I sought the biaxial strain in the (001) plane at which the density of Mo3P (I-42m) comes to 9.19 g/cm³ with a tolerance of 0.01 g/cm³, running PET-OMAD-S calculations in UPET at several settings. Calculations are available only at the following settings: -0.5, 0, +0.5 and +1 %.

I started the search at 0 %, where the value comes out as 9.29 g/cm³. The value so far is too high. Since stretching a crystal usually lowers its density, I move to +1 %, which gives 9.19 g/cm³. With this result inside the tolerance, no further runs are needed. The search took two runs.